Runs with PBEsol in VASP 6.6.1 are used to find a crystal with a density of 4.500 g/cm³, within 0.100 g/cm³. There are 8 crystals that contain oxygen to choose from, and they are calculated one at a time. The table below lists the known mean atomic mass of each candidate.

```
candidate,mean atomic mass (u)
NiHgO2 (R-3m),73
Na2H2SO (Pm),16
Sc2Al3In3O12 (R3),35
Ca2TaBiO6 (P2_1/c),57
ZrSi2GeO8 (Cmm2),29
TaSbO4 (Pmn2_1),61
VSiO4 (I4_1md),24
AgNbO3 (Cmcm),50
```

The choice of candidates is guided by earlier results. For crystals that contain oxygen, those with a higher mean atomic mass mostly have a higher density.

A first calculation for TaSbO4 yields a density of 7.417 g/cm³.

The target is lower than this. A lower mean atomic mass is needed. Sc2Al3In3O12, with 35 u, yields 5.483 g/cm³.

The straight line through the last two results points to a mean atomic mass of about 22 u. The next candidate is VSiO4, at 24 u. Its value is 4.524 g/cm³.

This is within the tolerance. This crystal is the one sought.